# Search over biaxial strain in the (001) plane for a target band gap in K2MgH4 (I4/mmm)

The question here is at which biaxial strain in the (001) plane the band gap of K2MgH4 (I4/mmm) reaches 3.081 eV, within 0.008 eV. We answer it with calculations using LDA (VWN) in FLEUR. The atomic positions and cell shapes were taken from a prior relaxation with PBEsol. Results can be looked up for the settings 0, +1.2, +2.4 and +3.6 %, but not for any intermediate setting.

A first calculation at +2.4 % yields 3.097 eV. Too high. Since one point says nothing about the direction, we make a second run at +1.2 %, which gives 3.139 eV. The change went the wrong way, so we reverse and run at +3.6 %, which yields 3.056 eV. For the settings available, 3.081 eV cannot be hit. It lies between the results of the neighbouring settings +2.4 % and +3.6 %, and neither is within the tolerance. The nearest result is 3.097 eV, from +2.4 %. Drawing a straight line between the two gives about +2.9 % for the target.

All runs mentioned above appear in the table below, listed in the order in which they were made.

```
strain (%)	band gap (eV)
2.4	3.097
1.2	3.139
3.6	3.056
```